**Finding a crystal with a chosen formation energy among crystals that contain rhenium**

Among 10 crystals that contain rhenium, we search for one whose formation energy is -2.7634 eV/atom within 0.1000 eV/atom. The candidates are calculated one by one with MACE-MPA-0, using MACE. For every candidate we already know the mean atomic mass, as listed below.

```
candidate    structure  mean atomic mass (u)
Ru5Re3            Pmm2                 133.0
NbReSi2Ge2          Cm                  80.1
Fe7RhRe4Si4      P-43m                  84.4
MnReSb8             P1                 121.5
Re3B              Cmcm                 142.4
Sr2LiReO6        Fm-3m                  46.4
Mn3Al2Re          Amm2                  67.5
NbRe2        CdI2 type                 155.1
MgTaZnRe         F-43m                 114.2
SrCaScReO6       F-43m                  45.5
```

In crystals that contain rhenium, as earlier results show, the formation energy is mostly higher when the mean atomic mass is higher. This served as our guide in the search. Our first candidate, Re3B, gives a formation energy of -0.2189 eV/atom. The result is above the target. We therefore pick SrCaScReO6, whose mean atomic mass is lower at 45.5 u, and obtain -2.7610 eV/atom. This crystal is the one the search was after. Finding it took two runs in total.